Using SCAN in VASP 6.6.1, we looked for the pressure at which the minimum direct gap of HfSn3O8 (Cmmm) equals 1.66 eV to within 0.01 eV. Before these calculations, all structures were relaxed with r2SCAN. Runs are only possible at the following settings: 0, 1.5, 3 and 4.5 GPa.

The first run, at 0 GPa, gives 1.60 eV. The first run used the setting at the very end of the range, and its result came out too low. That leaves only the settings on one side of it, so the next run used 1.5 GPa, which gave 1.66 eV. This lies within the tolerance of the target, so the search ends here, after two runs.